## Adjustment of the volume per atom of ScInN2 (R-3m) by pressure

This entry records the search for the pressure at which the volume per atom of ScInN2 (R-3m) reaches 11.705 Å³, within 0.020 Å³. Each run is a PBEsol calculation performed in VASP. Calculations are available only at the following settings: 0, 2, 4 and 8 GPa.

At 0 GPa, the initial calculation yields 11.881 Å³.

So far the result is too high. It is known that pressure lowers the volume per atom. The search therefore moves to 2 GPa, which yields 11.763 Å³.

Although the last step brought the value closer to the target, it was insufficient, and a run at 4 GPa, further along, follows. It yields 11.651 Å³.

The search ends without a setting that satisfies the tolerance. The results for 2 GPa and 4 GPa, which are adjacent among the available settings, bracket the target of 11.705 Å³, yet both fall outside the tolerance. The nearest result is 11.651 Å³, at 4 GPa. A straight line between the two points meets the target at approximately 3.0 GPa.